Finding the pressure that gives TaC (rock salt) its wanted longitudinal speed of sound

At which pressure does the longitudinal speed of sound of TaC (rock salt) reach 6.70 km/s, within 0.01 km/s? Calculations with PBEsol in Quantum ESPRESSO answer this. Only the settings 0, 2, 4, 6 and 8 GPa are available for a run, and the search stays within them.

Starting at 0 GPa, we find 6.67 km/s. The search starts at the end of the available range, but the value there is too low. As a result, every remaining candidate lies on one side, and 4 GPa comes next. It yields 6.76 km/s. The last two runs, joined by a straight line, point to about 1.3 GPa. At 2 GPa, the nearest available setting, we find 6.72 km/s. No available setting meets the target of 6.70 km/s. The neighbouring settings 0 GPa and 2 GPa bracket it, yet both miss the tolerance. Of the two, 2 GPa comes closest at 6.72 km/s, and a linear interpolation places the target near 1.2 GPa.

The table below lists every run described above, in the order in which we make them.

| pressure (GPa) | longitudinal speed of sound (km/s) |
|---|---|
| 0 | 6.67 |
| 4 | 6.76 |
| 2 | 6.72 |